The share of Ta replaced by W at which TaB2 (P6/mmm) attains a specified shear modulus

The aim is to find the share of Ta replaced by W at which TaB2 (P6/mmm) attains a shear modulus of 152 GPa (tolerance 4 GPa). Calculations with MACE-MPA-0 in MACE are used to answer this. The admissible settings are limited to 0, 33.3, 66.7 and 100 %.

A first calculation is made at 33.3 %, with the result 186 GPa. The first value lies above the target. To determine which way to proceed, a second calculation is made at 0 %, giving 222 GPa. On a linear estimate from the last two runs, about 65 % is required. The run at 66.7 %, closest to this, gives 155 GPa. This lies within the tolerance, and the search ends here.